Searching films with (010) faces for a target density of states near the Fermi level

Among 13 films with (010) faces, we seek one with a density of states near the Fermi level of 0.611 states/eV per atom, allowing a deviation of 0.050 states/eV per atom. Each candidate is calculated separately with PBE, using Quantum ESPRESSO. For each candidate, the mean nearest-neighbour distance is already available from earlier calculations and is collected in the table that follows.

| candidate | crystal structure | film | mean nearest-neighbour distance (Å) |
|---|---|---|---|
| Zr2HfMoC4(010) | Cm | 8.1 Å | 2.150 |
| Ca2AgSi(010) | – | 8 Å, Ag at the surface | 2.808 |
| HfTa2NbO8(010) | Imm2 | 7.0 Å | 1.976 |
| CaZnCd(010) | Ima2 | 8.0 Å | 2.861 |
| ZrHf2MoC4(010) | C2/m | 6.5 Å | 2.113 |
| Al2Ni3Sb2(010) | Cm | 7.9 Å | 2.467 |
| HfTiSi4(010) | Amm2 | 7.2 Å | 2.498 |
| Hf2Nb3(010) | Fmmm | 9.8 Å | 2.810 |
| TiW(010) | Cmmm | 6.8 Å | 2.700 |
| WMoSi2Ge2(010) | Cmmm | 12.1 Å | 2.592 |
| WSiGe(010) | Cmcm | 12.1 Å | 2.606 |
| Cs2ZrAsP(010) | Immm | 5.3 Å | 2.927 |
| TaVP2(010) | Imm2 | 6.6 Å | 2.403 |

In earlier results for films with (010) faces, a higher density of states near the Fermi level mostly appears together with a larger mean nearest-neighbour distance, and the search used this relation to decide which candidates to calculate.

Calculating HfTa2NbO8(010) first yields a density of states near the Fermi level of 0.336 states/eV per atom.

To bring the value up, the search turns to Zr2HfMoC4(010), which has a larger mean nearest-neighbour distance of 2.150 Å. Its result is 0.345 states/eV per atom.

Being below the target, this calls for a larger mean nearest-neighbour distance. The next candidate is therefore TaVP2(010), whose mean nearest-neighbour distance of 2.403 Å leads to 0.625 states/eV per atom.

With this the search ended, since this crystal meets the target of 0.611 states/eV per atom, after three runs in total.